**The biaxial strain in the (0001) plane required for a chosen band gap in Mo2Te3Se (P3m1)**

Our task is to locate the biaxial strain in the (0001) plane that brings the band gap of Mo2Te3Se (P3m1) to 0.977 eV, within 0.009 eV, by means of HSE06@PBE calculations in GPAW 26.7.0. It should be mentioned that the crystal structures had been relaxed with rev-vdW-DF2 before these values were calculated. Runs may be carried out at -1.2, 0, +1.2 and +2.4 %, and at no other settings.

At 0 %, the initial run gives 0.996 eV.

This is too high. With a single run the direction is not yet known, so a second run is made at +1.2 %. It gives 0.950 eV.

No available setting meets the target of 0.977 eV. It lies between the results for the neighbouring settings 0 % and +1.2 %, but both fall outside the tolerance. The nearest result is that for 0 %, namely 0.996 eV, and linear interpolation places the target at about +0.5 %.